Exercise: choosing among crystals that contain indium by mean nearest-neighbour distance

Problem: 12 crystals that contain indium are candidates for a mean nearest-neighbour distance of 2.39 Å, within 0.02 Å. We calculate them one by one with PET-MAD-S 1.6 in UPET. Known beforehand is the mean atomic mass of every candidate:

```
candidate      structure  mean atomic mass (u)
AlIn4SbAs5P           Cm                  84.5
Li4InCuSn2          R-3m                  55.4
ScInN2            P4/mmm                  46.9
GaInBiSb            P3m1                 128.8
LiInPtSn           F-43m                 108.9
GaIn2SbP2           P3m1                  80.5
Al4In6SbAs8P          P1                  77.4
Sc3InB2N6             C2                  29.6
Al2In4SbAs3P2         P1                  76.8
LiInPCl            P-6m2                  47.0
Al3InAs4           P-43m                  61.9
GaInTl2Se4         I-42m                 113.6
```

Use the trend found earlier for crystals that contain indium: a higher mean atomic mass mostly means a larger mean nearest-neighbour distance.

1. The search begins with Al2In4SbAs3P2, giving 2.49 Å.
2. This is too high, so a crystal with a lower mean atomic mass comes next: Al3InAs4, with a mean atomic mass of 61.9 u. It gives 2.49 Å.
3. The result is above the target, so we move to a lower mean atomic mass and take LiInPCl, at 47.0 u. Result: 2.40 Å.

The search ends at LiInPCl, which gives 2.40 Å, after three runs.